Which of 11 crystals of space group Cm has a band gap of 1.48 eV, within 0.05 eV? Each candidate is calculated in turn. The calculations use LDA in CP2K. Relaxation of the structures was done first, with r2SCAN. The mean atomic mass needs no calculation here. The known values are listed below.

\begin{tabular}{lr}
\hline
candidate & mean atomic mass (u) \\
\hline
Ag10SbPS8 & 74.4 \\
Al4GaB3P8 & 28.6 \\
Al6Sb3As2P & 59.0 \\
AlGa2InAsN3 & 49.8 \\
Cd2Cu4Si2TeSe7 & 76.0 \\
Si4Ge4SnC & 53.4 \\
CaMg2ZnCd2O6 & 39.6 \\
YScInN3 & 48.5 \\
Al6GaP7 & 32.0 \\
AlIn4As4P & 81.7 \\
In4Cu5Sn & 89.6 \\
\hline
\end{tabular}

Earlier results cover crystals of space group Cm. In them, a smaller band gap usually accompanies a higher mean atomic mass. That trend guides which candidate comes next.

A first calculation for In4Cu5Sn gives 0.00 eV.

That is too low. The next candidate has a lower mean atomic mass. It is Al6GaP7, with a mean atomic mass of 32.0 u. It gives 1.51 eV.

It matches the target of 1.48 eV. The search stops after two runs.